I looked for a crystal among 8 crystals of 5 elements with a volume per atom of 13.7 Å³, within 0.5 Å³, calculating the volume per atom for one candidate at a time with PBEsol in VASP 6.6.1. The table below gives the known mean atomic mass for every candidate.

```
candidate            mean atomic mass (u)
Sn4Pb6Te6SeS3 (C2)                    133
Lu4ScAl2GaO12 (R3)                     53
Ga12BiSb2As3P6 (P1)                    71
ZrHfTiPb3O9 (Pm)                       72
Ca2MgSb2H4O10 (P-1)                    27
ZnCu2SnSe3S (Cm)                       73
NbW4MoSi8Ge4 (Amm2)                    80
Hf2Nb3SiCN3 (Imm2)                     72
```

Earlier results for crystals of 5 elements show that those with a higher mean atomic mass mostly have a larger volume per atom. I used this to guide the choice of the next candidate.

For the first candidate, Hf2Nb3SiCN3, the calculation gives 12.2 Å³. The value is below the target. Moving to a higher mean atomic mass, I calculated NbW4MoSi8Ge4, whose mean atomic mass is 80 u, and found 14.0 Å³. With this result, the crystal meets the target value 13.7 Å³, and no further candidates were needed.